### The lattice parameter a of BeCu2GeTe4 (I-4) as a function of the share of Te replaced by Se

For BeCu2GeTe4 (I-4), the lattice parameter a depends on the share of Te replaced by Se. The aim is a lattice parameter a of 5.552 Å, within 0.020 Å. We calculate it with PET-OMat-S in UPET. Runs are possible at 0, 25, 50, 75 and 100 %, and at no other setting.

The search starts at 50 %, which gives 5.772 Å. The result lies too high. A single run cannot tell us the direction. A second run at 25 % gives 5.874 Å. The value moved away from the target. We therefore turn to 100 %, on the opposite side. The result is 5.557 Å. That value falls within the tolerance, and the search stops here.